MgSiSbN (P3m1): volume per atom against strain along [0001] under uniaxial stress

Aim: find the strain along [0001] under uniaxial stress at which MgSiSbN (P3m1) has a volume per atom of 19.70 Å³ (tolerance 0.03 Å³). Method: PBEsol, run in VASP 6.6.1. We are restricted to -2, -1, 0, +1 and +2 %. Any other setting cannot be run.

At 0 % the result is 19.58 Å³. As the value is too low and stretching a crystal usually gives it more volume, the search moves to +1 %. This gives 19.71 Å³. That meets the target of 19.70 Å³ within tolerance. No further runs needed. Interpolated between runs: 19.70 Å³ exactly at roughly +0.92 %.